# Screening crystals of 5 elements for a target mean nearest-neighbour distance

Calculations with SIESTA at the LDA level were carried out candidate by candidate to find which of 15 crystals of 5 elements has a mean nearest-neighbour distance of 1.966 Å within 0.040 Å. The following table lists the mean atomic mass, already known, for each of the candidates.

```
candidate            mean atomic mass (u)
Mg2ZnCd3Te2Se4 (Cm)                    85
AgAuHgSiTe4 (I-4)                     130
CaCdCu2Sn4O8 (I4mm)                    55
ZrHfNbMoO8 (P2)                        49
Al5Ga2InTe3Se5 (Pm)                    73
YSc3In2P5N (C2/m)                      52
ZnAl2Ga2CdO8 (Imm2)                    36
NiPdIr2SiGe3 (Pm)                      99
Rb3Ge3I6BrCl2 (Cm)                     92
HgSn2PbTe3Se (Amm2)                   138
ScAlGaInO6 (R3)                        35
BaZrNbSnO6 (P4mm)                      54
VWMo2SeO7 (Cm)                         51
Ga2In8As8PN (C2)                       85
AlGaIn2Sb2As2 (Cm)                     90
```

Earlier results for crystals of 5 elements show that those with a higher mean atomic mass mostly have a larger mean nearest-neighbour distance. This guides the choice among the candidates. For the first candidate, Mg2ZnCd3Te2Se4, the calculation gives 2.550 Å. The value lies above the target, and the next candidate, ScAlGaInO6, has a lower mean atomic mass of 35 u. It yields 1.940 Å. This matches the target of 1.966 Å within the tolerance, so this crystal is the one in question.